### The maximum atomic spin moment of crystals of space group Cmcm and the search for a given value

Using PBE in VASP, I calculated the maximum atomic spin moment for one candidate at a time, to find which of 10 crystals of space group Cmcm reaches 2.40 μB within 0.10 μB. As a starting point, here are the mean nearest-neighbour distances of the candidates from earlier calculations.

| candidate | mean nearest-neighbour distance (Å) |
|---|---|
| CdIrO3 | 2.089 |
| CoPbSO | 2.239 |
| NaCrF3 | 2.151 |
| NbCrO4 | 1.874 |
| FePO4 | 1.610 |
| FeAsO4 | 1.757 |
| CeFeNiSi | 2.480 |
| FeAgO2 | 2.036 |
| CoSO4 | 1.575 |
| Ni2CuIr | 2.543 |

For crystals of space group Cmcm, earlier results indicate that the maximum atomic spin moment is mostly smaller where the mean nearest-neighbour distance is larger. The choice of candidates followed this.

For FeAgO2, the first candidate, the result was 3.71 μB. The result being too high, the next candidate was CeFeNiSi, which has a larger mean nearest-neighbour distance (2.480 Å). It gave 0.39 μB. The last two results, taken on a straight line, point to a mean nearest-neighbour distance of about 2.211 Å. With 2.239 Å, CoPbSO comes nearest of the remaining candidates, and its result was 2.36 μB. This is the crystal sought. The search took three runs in total.